**Finding a crystal with a given mean nearest-neighbour distance among crystals of space group Pm**

Here it is shown how one of 9 crystals of space group Pm can be found with a mean nearest-neighbour distance within 0.0200 Å of 2.5841 Å. Each calculation is made with LDA in SIESTA 5.4.2 and covers a single candidate. The following table lists the mean atomic mass of each candidate, which is already known.

```
candidate       mean atomic mass (u)
MgZn3O4                           36
NiPdPt2Ge4                       106
Mo4Te3Se5                         97
PtIr3Si3Ge                       116
Ga2In2As3P                        78
HfTiNbWO8                         53
NiPd2IrSi4                        72
ZrSnSe2S2                         72
Mg2Zn4GaIn3O12                    42
```

Earlier results for crystals of space group Pm show that those with a higher mean atomic mass mostly have a larger mean nearest-neighbour distance. This is used to guide the choice of the next candidate. The calculation is first made for Ga2In2As3P, giving 2.4524 Å. A higher mean atomic mass should bring the value up, so Mo4Te3Se5 is chosen, with 97 u. Its result is 2.5765 Å. Since the result is close enough to the target, 2.5841 Å, this crystal is taken as the answer.